How we set the band gap of In6Se5S (single layer) by changing the biaxial strain in its plane

The question was at which biaxial strain in its plane the band gap of In6Se5S (single layer) would reach 2.2 eV, within 0.1 eV, and we answered it with HSE06@PBE calculations in GPAW. The geometries came from an earlier relaxation with PBEsol. Only the settings -2.4, -1.2, 0, +1.2 and +2.4 % are admissible for the calculations.

At 0 %, the starting point, the calculation gave 2.5 eV. The value so far was too high. One point could not tell us the direction, so a second run at +2.4 % was needed, and it gave 2.0 eV. We drew a straight line through the last two points, which hit the target near +1.4 %. We ran at +1.2 %, the closest setting we had, and got 2.2 eV. This was close enough to 2.2 eV, so no further runs were needed.